Which of these 8 crystals of space group Pmm2 has a band gap of 0.394 eV, within 0.020 eV? The band gap is calculated with vdW-DF-cx in SIESTA 5.4.2, one candidate at a time. The crystal structures were relaxed with rev-vdW-DF2 before these calculations.

Below is the mean atomic mass of each candidate, known beforehand.

\begin{tabular}{lr}
\hline
candidate & mean atomic mass (u) \\
\hline
GaB3As2N2 & 35.00 \\
In3B5N8 & 31.91 \\
Sc3B5N8 & 18.81 \\
GaB3Sb2N2 & 46.71 \\
GaB3P2N2 & 24.01 \\
Al3B5N8 & 15.44 \\
SiSnPbC & 91.50 \\
B5Sb3N8 & 33.21 \\
\hline
\end{tabular}

For crystals of space group Pmm2, earlier results point to a simple pattern: the mean atomic mass and the band gap tend to move in opposite directions. A higher mean atomic mass mostly means a smaller band gap, and the choice follows from that.

1. A first calculation for Al3B5N8 yields a band gap of 2.765 eV.
2. Too high. Moving to a higher mean atomic mass, the next choice is SiSnPbC (91.50 u), which yields 0.000 eV.
3. That is too low, so the next candidate has a lower mean atomic mass: GaB3As2N2, with 35.00 u. It gives 0.177 eV.
4. That is below the target. Next comes In3B5N8, with a lower mean atomic mass of 31.91 u, and it gives 0.404 eV.

That is close enough to 0.394 eV, which makes this the crystal the search was after.